## Exercise: adjusting the biaxial strain in the (0001) plane to set the band gap of GaSe (R3m)

We look for the biaxial strain in the (0001) plane that brings the band gap of GaSe (R3m) to 0.88 eV, with a tolerance of 0.04 eV, using PBE+D3(BJ) calculations in the unnamed code. Calculations can only be run at the following settings: -0.75, 0, +0.75 and +1.5 %.

Starting at 0 %, we obtain 0.80 eV. That value is too low, but a single run does not show in which direction to move. A second run at +1.5 % gives 0.46 eV. This was the wrong direction. A run at −0.75 %, on the other side, yields 0.98 eV. No available setting meets the target. The results for the neighbouring settings −0.75 % and 0 % bracket 0.88 eV, yet both lie outside the tolerance. The best we can do is 0 %, which gives 0.80 eV, and linear interpolation puts the target at roughly −0.33 %.